Tuning the mean nearest-neighbour distance of Sr2ZrRuO6 (I4/m) by biaxial strain in the (001) plane

For Sr2ZrRuO6 (I4/m), we look for the biaxial strain in the (001) plane that gives a mean nearest-neighbour distance of 2.1125 Å within 0.0020 Å, using PBE calculations in the unnamed code. We restrict the calculations to the settings -3, -2, -1 and 0 %, since the setup admits no others.

We begin with a run at 0 %. It gives 2.1360 Å.

The current value is too high. Since stretching a crystal usually moves its atoms apart, the search moves to -1 %, which gives 2.1259 Å.

The last two runs define a line that meets the target at roughly -2.3 %. We take the nearest setting, -2 %, and get 2.1161 Å.

Not far enough yet. The next run goes on to -3 % and returns 2.1072 Å.

Neither -3 % nor -2 % gives a result within the tolerance, although the target of 2.1125 Å lies between them and no setting exists in between. The closer of the two is -2 % with 2.1161 Å. Drawing a straight line between both results, we estimate -2.4 %.